A search of crystals that contain lutetium for a specified entropy at 298 K

We sought, among 13 crystals that contain lutetium, a crystal with an entropy at 298 K of 32.2 J/(K·mol of atoms) to within 0.9 J/(K·mol of atoms). Candidates were calculated one after another with PET-OMAD-S using UPET.

The known values of the mean atomic mass for the candidates are given in the following table.

| candidate | mean atomic mass (u) |
|---|---|
| LuTlS2 (R-3m) | 110.87 |
| LuAsO4 (I4_1/amd) | 52.31 |
| LuYCo6B4 (P6/mmm) | 55.06 |
| LuIn3 (Cu3Au type) | 129.86 |
| Lu3InC (Pm-3m) | 130.35 |
| LuMg3Sc2 (P-3m1) | 56.30 |
| LuTiRu2 (Heusler) | 106.24 |
| LuNiSb (half-Heusler) | 118.47 |
| LuTiN2 (P4/mmm) | 62.71 |
| LuPtSi (Pnma) | 132.71 |
| LuZrRu2 (Heusler) | 117.08 |
| LuRh3B (Pm-3m) | 98.90 |
| LuBO3 (R-3c) | 46.76 |

Earlier results establish a tendency within crystals that contain lutetium: those with a higher mean atomic mass mostly have a higher entropy at 298 K. The candidates were chosen with this in mind. The calculation for LuZrRu2, taken first, gives 35.0 J/(K·mol of atoms). As the result exceeds the target, we turned to a crystal with a lower mean atomic mass, namely LuTiRu2 (106.24 u), which yields 33.9 J/(K·mol of atoms). A straight line through the two most recent results meets the target at a mean atomic mass near 89.49 u. The nearest remaining candidate, LuRh3B with 98.90 u, gives 32.7 J/(K·mol of atoms). This crystal thus satisfies the target of 32.2 J/(K·mol of atoms) within the tolerance and is the one sought.